**Search over thickness of a film with (100) faces for the wanted work function of TiW2 (Fmmm)**

This part of the work searches over thickness of a film with (100) faces for TiW2 (Fmmm) until its work function matches 4.002 eV to within 0.020 eV, using PBE calculations in Quantum ESPRESSO 7.5. Only 4.8, 6.3, 7.9 and 9.5 Å are open to us as settings for the runs.

First up is the run at 4.8 Å, which gives 3.637 eV. A value that is too low from the very end of the range narrows things down to one side. Our next run therefore used 6.3 Å, and it returned 3.886 eV. The last step helped but did not reach the target, so we continued to 7.9 Å. The result is 3.997 eV. That is within the tolerance, so the search ends here after three runs.

The runs above are summed up in the table that follows, in the order we ran them.

```
thickness (Å)  work function (eV)
4.8                         3.637
6.3                         3.886
7.9                         3.997
```